Target ionisation energy: a search among films that contain oxygen

Search over 14 films that contain oxygen. Target ionisation energy: 1.9 eV within 0.1 eV. Each candidate is a separate WC calculation in GPAW 26.7.0. Geometry relaxation was done separately, using r2SCAN.

Known band gaps from earlier calculations, listed by candidate:

| candidate | crystal structure | film | band gap (eV) |
|---|---|---|---|
| TiO2(001) | Pnma | 4.5 Å | 2.061 |
| MgZnO2(010) | Pmc2_1 | 16.8 Å | 1.665 |
| Sr2TiSnO6(100) | I4/m | 11.2 Å | 2.666 |
| GeO2(0001) | P3_221 | 9.5 Å | 3.642 |
| SnSiO4(010) | P2_12_12 | 9.8 Å | 1.758 |
| YAsO4(001) | I4_1/a | 11.1 Å | 3.874 |
| Li5AlO4(010) | Pmmn | 6.4 Å | 3.176 |
| MgGeO3(001) | Pnma | 9.9 Å | 1.973 |
| SiO2(0001) | P3_221 | 9.1 Å | 3.968 |
| HfO2(010) | Pca2_1 | 15.0 Å | 3.680 |
| SiGeO4(100) | Cmmm | 6.1 Å | 3.268 |
| CaWO4(101) | I4_1/a | 14.2 Å | 3.990 |
| Al2SiGeO7(010) | Cm | 3.9 Å | 1.252 |
| RbO(100) | Immm | 8.3 Å | 1.000 |

Guide for this search: among films that contain oxygen, those with a larger band gap mostly have a higher ionisation energy. This comes from earlier results.

Candidate 1 is GeO2(0001). The calculated ionisation energy is 8.2 eV.

That is too high. Next comes a crystal with a smaller band gap: RbO(100), at 1.000 eV. It gives 1.9 eV.

The target was 1.9 eV. This crystal meets it. No further candidates are needed.